### Dependence of the band gap of ScAuSn (half-Heusler) on share of Sc replaced by Lu

Using HSE06 in VASP, we search for the share of Sc replaced by Lu at which ScAuSn (half-Heusler) has a band gap of 0.18 eV, to within 0.01 eV. The geometries entering these calculations had been relaxed with PBE. Calculations are available only at 0, 25, 50 and 75 %.

We begin at 0 %, which gives 0.32 eV. At the extreme setting the first result was too high, which leaves settings on one side only. The next run, at 50 %, gave 0.24 eV.

A straight line through the last two runs reaches the target at about 88 %. The nearest available setting, 75 %, gives 0.18 eV. This result lies within the tolerance, which ends the search after three runs.